Which biaxial strain in the (0001) plane brings the density of Sc3Ga2InN6 (P3m1) to 6.399 g/cm³, within 0.020 g/cm³, can be answered with PBEsol calculations in the unnamed plane-wave code, and that is what was done here. The choice is restricted to -3.6, -2.4, -1.2 and 0 %, since those are the only settings at which runs can be made.

At 0 %, the first result is 6.067 g/cm³. The value so far is too low, and since stretching a crystal usually lowers its density, the next setting to try is −1.2 %, which gives 6.179 g/cm³. Drawing a straight line through the two most recent points puts the target near −3.6 %, so the next run is at −3.6 %, the closest setting available, and it yields 6.413 g/cm³. This is close enough to the target of 6.399 g/cm³, and the search ends after three runs.

The table below lists every run from the steps above, in the order they were carried out.

| strain (%) | density (g/cm³) |
|---|---|
| 0 | 6.067 |
| −1.2 | 6.179 |
| −3.6 | 6.413 |